Searching crystals that contain yttrium for a given Fermi velocity

One candidate at a time, LDA calculations in CP2K 2026.2 give the Fermi velocity of 11 crystals that contain yttrium until one reaches 9.581 ×10⁵ m/s, within 0.300 ×10⁵ m/s.

Candidates and their mean nearest-neighbour distance, from earlier calculations:

| candidate | structure | mean nearest-neighbour distance (Å) |
|---|---|---|
| YGa2 | P6/mmm | 2.62 |
| YSe | rock salt | 2.82 |
| YTe | rock salt | 3.01 |
| YC2 | I4/mmm | 1.66 |
| YC2 | P6/mmm | 1.96 |
| YS | rock salt | 2.70 |
| YZn | CsCl type | 3.01 |
| YCd | CsCl type | 3.16 |
| YAsTeSe | R3m | 2.79 |
| YNiC2 | Amm2 | 1.80 |
| YHg | CsCl type | 3.13 |

Earlier results for crystals that contain yttrium show that a larger mean nearest-neighbour distance mostly goes with a lower Fermi velocity. This guides the choice. YC2 (P6/mmm) comes first, with a Fermi velocity of 7.053 ×10⁵ m/s. Below target, so YC2 (I4/mmm) is chosen for its smaller mean nearest-neighbour distance of 1.66 Å. It yields 9.773 ×10⁵ m/s. Done in two runs: this crystal is the one that was looked for.